The search seeks, among 9 crystals that contain yttrium, one with an entropy at 298 K of 11.77 J/(K·mol of atoms) to within 1.00 J/(K·mol of atoms), calculating each candidate in turn with PBEsol in VASP 6.6.1.

Earlier calculations provide the mean nearest-neighbour distance for every candidate, as shown below.

```
candidate           mean nearest-neighbour distance (Å)
YIn (CsCl type)                                  3.2079
YRu3B2 (P6/mmm)                                  2.3100
YZr3B8 (P6/mmm)                                  2.0614
Y2TlAg (Heusler)                                 3.1764
Y2ZnHg (Heusler)                                 3.1209
YTi3N4 (Pm-3m)                                   2.1944
Lu3YNi4Sb4 (P-43m)                               2.6815
Y3ScNi4Bi4 (P-43m)                               2.7248
YAg2Sn (Heusler)                                 2.9912
```

Among crystals that contain yttrium, a larger mean nearest-neighbour distance has mostly gone with a higher entropy at 298 K in earlier results. The choice of candidates follows this rule. YAg2Sn is taken first and gives 46.68 J/(K·mol of atoms). Too high, so the search turns to a smaller mean nearest-neighbour distance, choosing YZr3B8 (2.0614 Å), which gives 12.39 J/(K·mol of atoms). This crystal is therefore the one sought, and the search ends.